Among 11 crystals that contain vanadium, one is sought whose density equals 6.5 g/cm³ to within 0.1 g/cm³. Calculations with CHGNet 0.3.0 in the chgnet package are made for a single candidate at a time.

The candidates, with their previously known mean atomic masses, are these:

```
candidate  structure  mean atomic mass (u)
HfTiV2O8        C222                  38.0
VO2F          P4/mmm                  25.5
CsRbVF6        F-43m                  42.6
Ti3VSi8         C222                  34.9
LaPrV2O6      P4/mmm                  47.8
TaV2BiO10         Pm                  46.6
V2GaC       P6_3/mmc                  45.9
Ta2NbVO10         Pm                  47.6
TaVO5           I4mm                  44.6
VN         NiAs type                  32.5
TaVO4          I-4m2                  49.3
```

Previous results show a tendency, within crystals that contain vanadium, for a higher mean atomic mass to go with a higher density. This informs the order in which candidates are examined.

A first calculation, for VO2F, returns 3.2 g/cm³. The result lies below the target. The next choice, TaV2BiO10, has a higher mean atomic mass of 46.6 u and gives 5.4 g/cm³. This is too low, so a crystal with a higher mean atomic mass comes next: TaVO4, whose mean atomic mass is 49.3 u. It gives 6.4 g/cm³. That matches the target of 6.5 g/cm³ to within tolerance, so this crystal is the one sought, found after three runs.